The question here is at which biaxial strain in its plane the ionisation energy of InTe (single layer) reaches 6.167 eV, within 0.010 eV. Calculations with PBE0@PBE in GPAW 26.7.0 are used to answer it. Before these calculations, the structures were relaxed with PBE. Only the settings -2, -1, 0, +1 and +2 % can be used for the calculations.

The search begins at 0 %. The result is 6.111 eV. The value is too low, and a single run does not indicate the direction. A second run at +1 % therefore follows, and it gives 6.062 eV. Drawing a straight line through the last two results gives about -1.1 % for the target. The closest setting that can be run is -1 %. It gives 6.164 eV. That is within the accepted range of the target, so the search finishes here.